### Tuning the volume per atom of Sc2Al3B3N8 (Pm) by pressure

To find the pressure at which the volume per atom of Sc2Al3B3N8 (Pm) comes to 9.45 Å³ within 0.02 Å³, we ran MACE-MPA-0 calculations in MACE 0.3.16. The possible settings were 0, 2, 4 and 8 GPa, and runs were restricted to these.

Starting at 0 GPa, we obtained 9.55 Å³.

Because pressure lowers the volume per atom and the last result was too high, the next setting followed directly: 2 GPa. Its run gave 9.44 Å³. That result met the target of 9.45 Å³, and no further runs were made.